### Screening crystals of space group Cm by Young's modulus

Which of 15 crystals of space group Cm comes to a Young's modulus of 46 GPa, give or take 8 GPa? To find out, PET-OMat-S calculations in UPET are run for one candidate at a time. Values of the mean nearest-neighbour distance from earlier calculations are available for all candidates and are shown below.

```
candidate      mean nearest-neighbour distance (Å)
Ga2In2Te5S                                  2.6326
Ga5InAs5P                                   2.4706
AlGa5As2P4                                  2.3984
Mg3ZnCd2Te6                                 2.7673
Al2PN                                       2.0294
YZr2Al3Ni3                                  2.5861
SiGe3Sn2                                    2.5276
In5AsP3N                                    2.4385
Ge6Te5Se                                    2.7900
ZrTa2W3C6                                   2.1787
GeSn2C                                      2.3695
NiPdPt2Ir4Si8                               2.4017
NiCu2Ru                                     2.5225
MnCoNi2B2                                   2.1158
GaIn3Sb4                                    2.7860
```

Earlier results for crystals of space group Cm point to a tendency for the Young's modulus to be lower when the mean nearest-neighbour distance is larger, and the search makes use of this.

First to be calculated is GeSn2C, which comes out at 89 GPa.

The value is too high, which points to a larger mean nearest-neighbour distance. The next choice, Ga5InAs5P at 2.4706 Å, yields 89 GPa.

As the result is too high, the search moves to a larger mean nearest-neighbour distance and takes YZr2Al3Ni3 (2.5861 Å), which comes out at 133 GPa.

The rule of thumb fails for YZr2Al3Ni3, whose result lies further from the target than before. Evidently the mean nearest-neighbour distance is not the only factor, and the search proceeds. To bring the result down, a crystal with a larger mean nearest-neighbour distance is needed, and GaIn3Sb4, with a mean nearest-neighbour distance of 2.7860 Å, gives 47 GPa.

The value is close enough to the target of 46 GPa, so the search ends with this crystal.